# Selection of a crystal by volume per atom from crystals of space group C2

Among 13 crystals of space group C2, one with a volume per atom of 12.200 Å³, within 0.500 Å³, was sought. Candidates were calculated one after another with r2SCAN+D3(BJ)-ATM in the unnamed plane-wave code.

The mean atomic mass of each candidate was already known and is listed below.

| candidate | mean atomic mass (u) |
|---|---|
| Li2In2SeS3 | 52.33 |
| Na3LiNb4O12 | 31.98 |
| P4S3O3 | 26.81 |
| NbBr2O | 67.18 |
| Si2GeO6 | 24.98 |
| In2Cu2SeS3 | 66.49 |
| In2Au2SeS3 | 99.84 |
| W2MoSi4Ge2 | 80.14 |
| W2MoSiGe5 | 94.98 |
| Y2TaNbO8 | 48.30 |
| TaNb3P4 | 72.95 |
| Bi4Se3O3 | 112.08 |
| In2Ag2SeS3 | 77.57 |

The choice of candidates followed a trend seen in earlier results for crystals of space group C2: where the mean atomic mass was higher, the volume per atom was mostly larger as well. Candidate 1, Li2In2SeS3, gave a volume per atom of 23.253 Å³. The result lay above the target. The next candidate, P4S3O3, had a lower mean atomic mass (26.81 u) and gave 18.795 Å³. Above target, so the search moved to a lower mean atomic mass: Si2GeO6 (24.98 u) gave 12.692 Å³. This was the crystal sought, and the search for 12.200 Å³ ended after three runs.